We wanted to find the biaxial strain in the (11-20) plane at which the density of GaSe (P-6m2) came to 5.10 g/cm³, within 0.02 g/cm³, and answered this with rev-vdW-DF2 calculations in VASP. Calculations were limited to the settings -2, -1, 0, +1 and +2 %.

The search started with a run at +2 %, which gave 4.79 g/cm³.

At this stage the value was too low. It is known that stretching a crystal usually lowers its density. The search therefore continued with 0 %, and the result was 4.95 g/cm³.

Drawing a straight line through the last two results, we estimated the target at about -1.9 %. We ran at -2 %, the nearest available setting, and obtained 5.11 g/cm³.

With the result inside the tolerance around the target of 5.10 g/cm³, the search finished after three runs.